# Search among crystals of space group Pmmm for a set shear modulus

Which of these 9 crystals of space group Pmmm has a shear modulus of 82.26 GPa, within 0.70 GPa? We calculate the shear modulus one candidate at a time, using SevenNet-l3i5 in SevenNet 0.13.0. Mean nearest-neighbour distance for each candidate, known from earlier calculations:

| candidate | mean nearest-neighbour distance (Å) |
|---|---|
| Zr3NbO8 | 2.207 |
| HfTa3O8 | 2.038 |
| HfNb3O8 | 2.056 |
| Cu3Pd3Si2 | 2.590 |
| Co2AgIr | 2.556 |
| MnFeNi2 | 2.502 |
| HfV3O8 | 1.956 |
| ZrSi2PbO8 | 1.901 |
| CoCuRu2 | 2.583 |

Guide for the choice: among crystals of space group Pmmm, a larger mean nearest-neighbour distance has mostly come with a lower shear modulus in earlier results.

Run 1 is CoCuRu2. The shear modulus comes out at 66.46 GPa.

Too low, so we look for a smaller mean nearest-neighbour distance. MnFeNi2 has 2.502 Å. It gives 64.31 GPa.

The run on MnFeNi2 did not follow the mean nearest-neighbour distance trend. The result moved away from the target. The search goes on. To bring the value up, the next candidate has a smaller mean nearest-neighbour distance: Zr3NbO8 (2.207 Å). The result is 82.29 GPa.

This is the crystal in question, and the search is done.